# Finding the biaxial strain in the (0001) plane that gives GaBP2 (P3m1) a chosen elastic constant C33

At which biaxial strain in the (0001) plane does the elastic constant C33 of GaBP2 (P3m1) reach 283 GPa, within 1 GPa? Calculations with PBEsol in Quantum ESPRESSO 7.5 answer this. Calculations are available only at the following settings: 0, +1, +2 and +3 %.

Our starting point is 0 %, which gives 311 GPa. Since the first run already sat at one end of the range of settings and its value was too high, the remaining candidates all lie on one side of it. Of these, +1 % comes next, and it gives 301 GPa.

A linear estimate from the last two runs puts the target at about +2.8 %. The nearest setting we can use is +3 %, and it gives 283 GPa. The search therefore ends after three runs, since the result is within the tolerance.